### Screening crystals of space group Pmm2 that contain tin for a given degree of spin polarisation near the Fermi level

Which of 10 crystals of space group Pmm2 that contain tin has a degree of spin polarisation near the Fermi level of 57.09 %, within 2.00 %? To answer this, I calculated the degree of spin polarisation near the Fermi level of one candidate after another with PBEsol in VASP 6.6.1. The mean nearest-neighbour distance of each candidate is known from earlier calculations and is listed below.

| candidate | mean nearest-neighbour distance (Å) |
|---|---|
| InCo3Au3Sn | 2.53 |
| V2SnPbH2 | 2.18 |
| In2CoAu4Sn | 2.74 |
| CoCuPdSn | 2.66 |
| TaRuSn2O6 | 2.02 |
| InNi3Pd3Sn | 2.50 |
| InNi3Cu3Sn | 2.43 |
| TiSnPbC | 2.35 |
| InNi3Au3Sn | 2.53 |
| Ti2SnPbO6 | 1.97 |

In earlier results for crystals of space group Pmm2 that contain tin, the ones whose mean nearest-neighbour distance is larger mostly have a degree of spin polarisation near the Fermi level that is higher. This trend, which I apply only within crystals of space group Pmm2 that contain tin, guided the choice.

The degree of spin polarisation near the Fermi level of TaRuSn2O6, the first candidate, is 19.58 %. The value is below the target. Moving to a larger mean nearest-neighbour distance, I calculated InCo3Au3Sn, whose mean nearest-neighbour distance is 2.53 Å, and found 53.24 %. Since the result falls short of the target, the next candidate has a larger mean nearest-neighbour distance. I took CoCuPdSn (2.66 Å) and obtained 49.11 %. The result for CoCuPdSn moved away from the target, contrary to the rule of thumb, so the mean nearest-neighbour distance is clearly not the only factor. I continued the search from here. To raise the result, I turned to In2CoAu4Sn, which has a larger mean nearest-neighbour distance of 2.74 Å. Its result is 57.96 %. This crystal is therefore the one I was looking for.